**Searching among crystals of space group P3m1 for a target elastic constant C11**

Here the search runs over 10 crystals of space group P3m1, seeking an elastic constant C11 of 207.73 GPa within 6.00 GPa. We compute one candidate at a time, with PBEsol+D3(BJ) in SIESTA 5.4.2. The mean nearest-neighbour distance of each candidate is known from earlier calculations and is listed below.

| candidate | mean nearest-neighbour distance (Å) |
|---|---|
| InAlN2 | 1.950 |
| AlGa2As3 | 2.442 |
| Al2PN | 2.021 |
| MgGeN2 | 1.881 |
| Al3P2N | 2.127 |
| Zn2PBr | 2.355 |
| Ga3As2P | 2.395 |
| MgSnN2 | 2.050 |
| MgZnSe2 | 2.475 |
| AlInAs2 | 2.494 |

In earlier results for crystals of space group P3m1, candidates with a larger mean nearest-neighbour distance have mostly had a lower elastic constant C11, which points the search in a useful direction.

We start with Ga3As2P, whose elastic constant C11 comes out as 146.82 GPa. Too low. The next candidate, Al3P2N, has a smaller mean nearest-neighbour distance (2.127 Å) and gives 168.54 GPa. To bring the value up, we pick InAlN2, whose mean nearest-neighbour distance of 1.950 Å is smaller. This yields 262.11 GPa. A linear estimate based on the last two results suggests a mean nearest-neighbour distance of about 2.053 Å. We therefore calculate MgSnN2, whose mean nearest-neighbour distance of 2.050 Å is the nearest remaining, and find 208.63 GPa. That matches 207.73 GPa within the tolerance, so this crystal is the one sought, found after four runs.